### Setting the mean nearest-neighbour distance of Ca3AsN (Pnma) by share of As replaced by P

This search determines the share of As replaced by P that brings the mean nearest-neighbour distance of Ca3AsN (Pnma) to 2.4957 Å (tolerance 0.0010 Å). Each run is a PBEsol calculation in Quantum ESPRESSO 7.5. Runs are available only at 0, 25, 50, 75 and 100 %.

A first calculation at 75 % yields 2.4897 Å. This is too low, and one run does not show which way to go, so a second run is made at 50 %. It gives 2.4956 Å. The result matches the target of 2.4957 Å within the tolerance, so the search stops after two runs.